We searched 14 crystals that contain indium for a formation energy of -0.504 eV/atom within 0.030 eV/atom, calculating one candidate at a time with r2SCAN in VASP. The known mean atomic mass of each candidate:

```
candidate             mean atomic mass (u)
Sc2Ga3InN6 (P-3m1)                    41.5
ScInN2 (Pmc2_1)                       46.9
ScInN2 (R3m)                          46.9
LiIn (CsCl type)                      60.9
GaInP2 (P3m1)                         61.6
InCu7O4 (C2/m)                        52.0
NaSrIn2 (Heusler)                     85.1
InTlTe2 (I4/mcm)                     143.6
Al3InBP5 (Cm)                         36.1
GaIn2Sb3 (P-3m1)                     110.8
Al5InN6 (P4/mmm)                      27.8
Na2InH4BrO4 (P4/nmm)                  25.7
Ga5InAs6 (P3m1)                       76.1
Ga4InAg3S8 (P4/m)                     60.9
```

Following earlier results for crystals that contain indium, in which a higher mean atomic mass mostly came with a higher formation energy, the choice is made accordingly. For Ga5InAs6, the first candidate, the result is -0.427 eV/atom. Since the value is too high, we pick GaInP2 with its lower mean atomic mass (61.6 u) and obtain -0.397 eV/atom. With GaInP2, the value went the wrong way, which shows that the mean atomic mass is not the only factor. We go on. Since the value is too high, we pick ScInN2 (Pmc2_1) with its lower mean atomic mass (46.9 u) and obtain -1.021 eV/atom. Since the value is too low, we pick LiIn with its higher mean atomic mass (60.9 u) and obtain -0.355 eV/atom. Above the target, hence InCu7O4 next, whose mean atomic mass of 52.0 u is lower. Result: -0.513 eV/atom. The target, -0.504 eV/atom, is met within tolerance, so the search ends with this crystal after five runs.